The task is to find the biaxial strain in the (0001) plane at which VReTe2S2 (P-6m2) has a density of states near the Fermi level of 0.53 states/eV per atom, within 0.01 states/eV per atom. The calculations are carried out with PBE+D3(BJ) in GPAW. Calculations are possible at -1.5, -0.75, 0, +0.75 and +1.5 %, but not at any setting in between.

Starting at +0.75 %, we obtain 0.57 states/eV per atom.

The value is too high. A second run, at 0 %, is needed to see which direction helps, and it gives 0.53 states/eV per atom. That is within the tolerance, so the search finishes after two runs.